## Which strain along [100] under uniaxial stress gives Ti2SiGe (P2/m) the right volume per atom

We want to find the strain along [100] under uniaxial stress at which Ti2SiGe (P2/m) has a volume per atom of 15.25 Å³, give or take 0.01 Å³. To get there, we run PET-OMat-S in UPET. Keep in mind that the choices are -3.6, -2.4, -1.2 and 0 %. We can't do a run at any other setting.

At 0 %, the result is 15.44 Å³. The value so far is too high, and we know that stretching a crystal usually gives it more volume. That points us to −1.2 %, which gives 15.35 Å³. From a straight line through the last two runs, the target should be around −2.5 %. We run at −2.4 %, the nearest available setting, and get 15.25 Å³. So we're within the tolerance, and that ends the search.